# Tuning the uniaxial stress of MgZn2CdO4 (P3m1) by strain along [11-20] under uniaxial stress

We look for the strain along [11-20] under uniaxial stress that brings the uniaxial stress of MgZn2CdO4 (P3m1) to 1.013 GPa, within 0.200 GPa, calculating each setting with PBE in VASP. We can only run the calculations at -2, -1, +1 and +2 %.

Run one is at +2 %. It gives 1.901 GPa.

The current value is too high. From physics, more stretching needs more tensile stress. That points us to +1 %, and the run gives 0.967 GPa.

That result is close enough to the target of 1.013 GPa, and we stop after two runs.

If exactly 1.013 GPa were needed, interpolation between the runs points to about +1.05 %.